The task was to identify which of 11 crystals with the cubic perovskite structure has a lattice parameter a of 4.5123 Å within 0.0700 Å. The lattice parameter a was computed successively for individual candidates with r2SCAN in VASP. The following table gives the known mean atomic mass of each candidate.

```
candidate	mean atomic mass (u)
BaFeO3	48
PbZrO3	69
RbCaBr3	73
KYTe3	102
NaSnH3	29
ZrAlPd3	87
ScAgGe3	74
TiMnF3	32
FePbO3	62
SrFeO3	38
SrTiO3	37
```

Among crystals with the cubic perovskite structure, a higher mean atomic mass has mostly been found together with a larger lattice parameter a in earlier results, and the selection of candidates was guided accordingly.

We began with FePbO3, for which the lattice parameter a is 3.8651 Å. With the value below the target, the search moved to ZrAlPd3, a crystal with a higher mean atomic mass (87 u), which gives 4.5037 Å. This crystal thus satisfies the target of 4.5123 Å within the tolerance and is the one sought.